The biaxial strain in the (0001) plane at which the band gap of BeTe (wurtzite) reaches 3.417 eV, within 0.005 eV, is sought by calculations with GLLB-SC in GPAW. The geometries were taken from an earlier relaxation with PBE. Calculations are available for -1.5, -0.75, 0, +0.75 and +1.5 % only.

At 0 %, the first run yields 3.432 eV. The value exceeds the target, but the direction of change cannot be told from a single run. A further run at +0.75 % gives 3.444 eV. Linear estimation from the last two results gives about -0.94 %. At -0.75 %, the nearest setting available, 3.417 eV is obtained. This result lies within the tolerance, so no further runs are made.